The question now is at which pressure the lattice parameter c of InAgPCl (P-6m2) reaches 5.6406 Å, to within 0.0200 Å. I answer it with rVV10 calculations in VASP 6.6.1. Keep in mind that the only settings I am able to compute are 0, 2, 4 and 6 GPa.

I begin at 0 GPa, which gives 5.6731 Å. The current result is too high. I use the fact that pressure usually shortens the lattice parameters, so 2 GPa is the natural next step. It gives 5.5928 Å. The target 5.6406 Å lies between the results for 0 GPa and 2 GPa, which are neighbouring settings, but neither is close enough. The nearer of the two is 0 GPa, with 5.6731 Å. A straight line between them would reach the target at about 0.8 GPa.